Exercise: choosing among crystals that contain caesium by minimum optical phonon frequency

Among 9 crystals that contain caesium, we seek a minimum optical phonon frequency of 55 cm⁻¹, within 2 cm⁻¹. Each trial is one r2SCAN calculation in VASP. Below, volume per atom for each candidate, taken from earlier calculations.

| candidate | structure | volume per atom (Å³) |
|---|---|---|
| CsBrO3 | R3m | 20.070 |
| CsRbBr2 | P-3m1 | 45.020 |
| Cs2BrCl | P4/mmm | 37.967 |
| CsMg4P3 | P4/mmm | 25.171 |
| CsO2 | I4/mmm | 23.058 |
| CsCdF3 | cubic perovskite | 18.074 |
| Cs2PtCl4 | P4/mmm | 37.160 |
| CsIO3 | R3m | 20.462 |
| CsBiTe2 | R-3m | 41.515 |

For crystals that contain caesium, earlier results show that those with a larger volume per atom mostly have a lower minimum optical phonon frequency, so the choice follows volume per atom.

We start with CsBiTe2: 41 cm⁻¹. Since the value is too low, Cs2PtCl4 follows, its volume per atom being smaller at 37.160 Å³. It yields 54 cm⁻¹. This is the crystal sought, found after two runs.